Sought is the one among 13 crystals that contain molybdenum whose formation energy equals -0.9483 eV/atom within 0.0400 eV/atom. Each candidate is calculated in turn with PBE+D3(BJ) using VASP 6.6.1.

The table below lists the volume per atom of each candidate, taken from earlier calculations.

| candidate | volume per atom (Å³) |
|---|---|
| LiMo3Se6 (P-3m1) | 18.3 |
| ReW2MoTe8 (Pm) | 24.6 |
| ZrMoS4 (Pmmn) | 19.0 |
| WMo3Te7Se (Pm) | 23.8 |
| Ti2ReMoS8 (Pmm2) | 17.5 |
| W3MoTe6S2 (Pm) | 23.0 |
| MoSnSeS3 (Pm) | 20.6 |
| VMoTe2S2 (P-6m2) | 19.7 |
| WMo3O8 (P-6m2) | 11.5 |
| VMoSe4 (P-6m2) | 19.5 |
| TaMo3Se2S6 (Pm) | 18.2 |
| Mo2TeS3 (Pmn2_1) | 19.0 |
| WMoTe4 (P-6m2) | 24.2 |

In earlier results for crystals that contain molybdenum, those with a larger volume per atom were mostly the ones with a higher formation energy. This is used to pick the next candidate.

First comes Ti2ReMoS8, whose formation energy comes out as -1.0363 eV/atom.

Since the result is too low, the next candidate has a larger volume per atom. TaMo3Se2S6, with 18.2 Å³, gives -0.9502 eV/atom.

With this crystal found, the search is complete after two runs.